## Finding the biaxial strain in the (0001) plane that gives CoNiO2 (R-3m) a chosen maximum zone-centre phonon frequency without LO shift

For CoNiO2 (R-3m), the biaxial strain in the (0001) plane is sought at which the maximum zone-centre phonon frequency without LO shift comes to 748.5 cm⁻¹ (within 0.8 cm⁻¹). The runs use r2SCAN in the unnamed code. Runs are possible only at the following settings: 0, +1.2, +2.4 and +3.6 %.

The first run, at 0 %, gives 754.0 cm⁻¹.
With the first run at the edge of the range already too high, the remaining candidates all lie on one side. The next is +2.4 %, with 746.2 cm⁻¹.
A straight line through the last two runs reaches the target at about +1.7 %. The nearest available setting is +1.2 %, which gives 750.3 cm⁻¹.
Result: no setting qualifies. The neighbours +1.2 % and +2.4 % bracket 748.5 cm⁻¹ without reaching the tolerance. +1.2 % is nearer, with 750.3 cm⁻¹. On a straight line between them, 748.5 cm⁻¹ is reached at about +1.7 %.